Search over thickness of a film with (110) faces for a chosen electron affinity of ScN (rock salt)

I search for the thickness of a film with (110) faces that gives ScN (rock salt) an electron affinity of 2.5 eV (tolerance 0.1 eV), calculating with PBE in Quantum ESPRESSO. I can only run the calculations at 6.4, 9.6, 12.8 and 16 Å.

The first setting I try is 16 Å. Result: 3.2 eV. The first run already sat at an end of the available settings and gave a value that is too high. Only one direction is left to try. I took 12.8 Å, which gives 3.1 eV. The step went the right way but fell short. At 6.4 Å, further on, I get 2.5 eV. This is close enough to 2.5 eV, and the search ends.